The task is to find which of 16 films that contain arsenic has an ionisation energy of 5.55 eV, within 0.06 eV. We calculate the ionisation energy for one candidate at a time with PBE in VASP. For each candidate, the mean nearest-neighbour distance is known from previous calculations:

```
candidate          crystal structure                     film  mean nearest-neighbour distance (Å)
In2AsP(11-20)                   P3m1                    8.6 Å                                 2.58
CeAg2As2(11-20)                P-3m1                    8.7 Å                                 2.70
AlGaInAs3(010)                  Imm2                    4.2 Å                                 2.47
AlAs(110)                zinc blende                   18.2 Å                                 2.47
AlGaSbAs(11-20)                 P3m1                    4.2 Å                                 2.49
AlIn2AsP2(11-20)                P3m1                    4.2 Å                                 2.44
B2AsN(010)                        Cm                    5.6 Å                                 1.61
Al3AsP2(100)                  Pmn2_1                    7.9 Å                                 2.37
GaInAsP(11-20)                   R3m                    8.3 Å                                 2.44
Al4SbAs2P(11-20)                P3m1                    4.1 Å                                 2.41
GaIn2AsP2(010)                  Imm2                    6.2 Å                                 2.52
Ca4AsPI2(010)                   C2/m                   10.9 Å                                 2.93
Al3Ga2Sb3As2(010)                 Cm                    4.3 Å                                 2.52
Al2Ga3Sb2As3(100)              I-4m2                    4.2 Å                                 2.48
Al2GaSbAs2(010)                    –  12 Å, Sb at the surface                                 2.49
Ga5Sb2As3(110)                     –  10 Å, Sb at the surface                                 2.50
```

The choice is guided by what earlier results show for films that contain arsenic: where the mean nearest-neighbour distance is larger, the ionisation energy is mostly lower. Our first candidate, AlGaInAs3(010), gives an ionisation energy of 5.21 eV. Too low. We pick Al3AsP2(100), whose mean nearest-neighbour distance is smaller at 2.37 Å, and obtain 5.63 eV. Fitting a straight line to the last two results gives a mean nearest-neighbour distance of about 2.39 Å. The best match left is Al4SbAs2P(11-20) (2.41 Å), which comes out at 5.56 eV. Al4SbAs2P(11-20) meets the target with 5.56 eV, after three runs.